At which biaxial strain in the (001) plane does the mean nearest-neighbour distance of FeCo3Pt4 (P-4m2) reach 2.5816 Å, within 0.0006 Å? Answered by PBEsol calculations in VASP. Settings other than -0.75, 0, +0.75 and +1.5 % cannot be run.

Start at 0 %, giving 2.5739 Å. Value too low. Because stretching a crystal usually moves its atoms apart, the search moves to +1.5 %. Result: 2.5813 Å. That meets the target of 2.5816 Å within tolerance after two runs. Search complete.